Calculations with PBEsol in ABINIT are used to find the biaxial strain in the (0001) plane at which TaNb2C3 (P-6m2) attains a density of 8.806 g/cm³, to within 0.030 g/cm³. Runs can be carried out at -1.2, 0, +1.2 and +2.4 %, and at no other setting.

The search begins at 0 %, where the result is 8.633 g/cm³. The value obtained so far is too low. Since stretching a crystal usually lowers its density, the next run uses -1.2 %, which gives 8.812 g/cm³. The target of 8.806 g/cm³ is thereby met within the tolerance, and the search ends after two runs.